Which biaxial strain in the (11-20) plane gives Sn2SeS (R-3m) a mean nearest-neighbour distance of 2.926 Å, within 0.002 Å? To find out, we ran PET-OMat-S calculations in UPET 0.3.1 at several settings. The calculations are restricted to the following settings: -1.5, -1, -0.5 and 0 %.

At −1.5 %, the starting point, the result is 2.910 Å.

Because stretching a crystal usually moves its atoms apart, a result that is too low tells us which side of the range to try next. We therefore choose −1 % and obtain 2.926 Å. The result is close enough to the target of 2.926 Å, and the search stops after two runs.